For Ag3Pt (Cu3Au type) we seek the biaxial strain in the (001) plane that brings its volume per atom to 16.268 Å³, allowing a tolerance of 0.010 Å³. The calculations are run with PET-OMAD-S in UPET 0.3.1. Runs are available at 0, +0.75, +1.5 and +2.25 % only, so the answer must be sought among these settings.

The opening run is made at 0 %, and it returns 16.065 Å³.

Our value is too low at this stage. Since stretching a crystal usually gives it more volume, the next setting to try is +0.75 %, and it gives 16.129 Å³.

A linear estimate from the last two runs puts the target at roughly +2.38 %. The nearest setting we can use is +2.25 %, and there the result is 16.268 Å³.

This lies within the tolerance, so we are finished after three runs.